We want to find, among 14 crystals of space group P3_121, a crystal whose minimum direct gap is 4.11 eV, allowing 0.30 eV. The minimum direct gap is calculated for one candidate after another with PBE in VASP. Before choosing, we list the volume per atom of each candidate, which earlier calculations have already provided.

```
candidate  volume per atom (Å³)
BNO4                        7.8
BeH2                        7.8
CdS                        23.2
BeF2                       11.9
ZrO2                       25.6
BPO4                       10.0
BeBr2                      26.8
AlBiO4                     16.7
GaPO4                      13.6
AlAsO4                     14.6
GaAsO4                     14.7
BAsO4                      10.9
Te                         35.1
SnO2                       18.3
```

Among crystals of space group P3_121, a larger volume per atom has mostly gone with a smaller minimum direct gap in earlier results. We use this to decide which candidate to try.

The search begins with BNO4, whose minimum direct gap turns out to be 5.07 eV. The result exceeds the target. Next comes BAsO4, with a larger volume per atom of 10.9 Å³, and it gives 3.93 eV. That matches the target of 4.11 eV, so this crystal is the one sought.